Search for the biaxial strain in the (001) plane at which HfO2 (Pca2_1) reaches a set minimum direct gap

At which biaxial strain in the (001) plane does the minimum direct gap of HfO2 (Pca2_1) come to 5.140 eV, within 0.006 eV? I settle this with SCAN calculations in VASP 6.6.1. I can run the calculations only at the following settings: 0, +1, +2 and +3 %.

I start at +3 %. The result is 5.258 eV. The first run, at the extreme end of the available settings, gave a result that was too high, so only the settings on one side of it remain. I continue with +2 %, which gives 5.195 eV.

The linear estimate from the last two runs is about +1.1 %. The closest setting is +1 %. It gives 5.160 eV. A straight line through the last two runs reaches the target at about +0.4 %. The nearest available setting is 0 %, which gives 5.136 eV. That meets the target of 5.140 eV within the tolerance, and the search ends after four runs.

I list the complete sequence of runs below, in the order in which I performed them.

```
strain (%),minimum direct gap (eV)
3,5.258
2,5.195
1,5.160
0,5.136
```